The question is at which pressure the volume per atom of Si8SnC (R3m) comes to 19.84 Å³, within 0.09 Å³. The runs use GFN1-xTB in tblite. Only the settings 0, 3, 6 and 9 GPa can be computed.

The search starts at 0 GPa. The result is 20.55 Å³.

The value so far is too high. Since pressure lowers the volume per atom, the next setting is 3 GPa. It gives 19.87 Å³. This is within the tolerance. The search ends.